For Ti2VSi3 (Amm2) I looked for the biaxial strain in the (010) plane that gives a volume per atom of 13.689 Å³, accepting a deviation of up to 0.010 Å³. The calculations were done with PBEsol in ABINIT. My runs are limited to -1, -0.5, 0, +0.5 and +1 %.

Starting point: +1 %, with a result of 13.825 Å³. Status: the value is too high. From physics, stretching a crystal usually gives it more volume. I therefore ran 0 % next, which returned 13.684 Å³. That is within tolerance, so I stopped there. If I interpolate between the runs, 13.689 Å³ itself would fall at about +0.035 %.